# Which of the crystals that contain nitrogen has the wanted mean nearest-neighbour distance

Using SevenNet 0.13.0 with SevenNet-0+D3(BJ), we calculate the mean nearest-neighbour distance of 8 crystals that contain nitrogen one at a time, until one reaches 2.0982 Å within 0.0080 Å.

Each candidate comes with a known mean atomic mass, listed here.

```
candidate     structure  mean atomic mass (u)
Zr3N4             I-43d                 47.10
Mg4Zr2SiSnN8         P1                 33.66
YAlInN3            I4mm                 45.45
ScAlN2              R3m                 24.99
GaAl3N4           I-42m                 25.84
Sn3N4             I-43d                 58.88
AlIn2AsN2            Cm                 59.93
AlB3N4             Pmm2                 14.43
```

For crystals that contain nitrogen, earlier results suggest a simple trend: the mean atomic mass and the mean nearest-neighbour distance tend to rise together, so a higher mean atomic mass mostly means a larger mean nearest-neighbour distance. We let this trend guide the search.

1. The calculation for AlB3N4 comes first and gives 1.4992 Å.
2. The result is below the target. We therefore choose a candidate with a higher mean atomic mass, namely AlIn2AsN2 at 59.93 u, and obtain 2.0929 Å.

With this, the target of 2.0982 Å is met, and the search among the crystals ends.